To find the pressure that brings the volume per atom of C11F7 (C2/m) to 10.09 Å³, within a tolerance of 0.10 Å³, a sequence of rVV10 calculations was run with the unnamed plane-wave code. Calculations are available only at 0, 2, 4 and 8 GPa, so the answer has to be drawn from these settings.

The search begins at 0 GPa, where the result is 12.16 Å³. The result so far was too high, and since pressure lowers the volume per atom, the next run used 2 GPa, which gave 11.10 Å³.

A linear estimate based on the two latest runs gives roughly 3.9 GPa, and the calculation at the closest available setting, 4 GPa, returns 10.54 Å³. Moving in the right direction without yet reaching the target, the search proceeds to 8 GPa, where the result is 9.84 Å³. Although the neighbouring settings 4 GPa and 8 GPa bracket the target of 10.09 Å³, neither result lies within the tolerance, so no setting meets the requirement. Of the two, 8 GPa comes closest with 9.84 Å³, and linear interpolation places the target at about 6.6 GPa.